# Tuning the band gap of Na2S (antifluorite) by biaxial strain in the (001) plane

The aim is to find the biaxial strain in the (001) plane at which Na2S (antifluorite) has a band gap of 2.50 eV to within 0.01 eV. Each run is a PBE+D3(BJ) calculation in CP2K 2026.2. No settings other than -0.5, 0, +0.5 and +1 % can be run.

Starting from +1 % gives 2.46 eV. Too low a value from the first run, made at the outermost setting, leaves one side to search. Running 0 % next yields 2.53 eV. A straight line through the last two results puts the target near +0.43 %. We run the nearest available setting, +0.5 %, and get 2.50 eV. This is within the tolerance, so the search ends after three runs.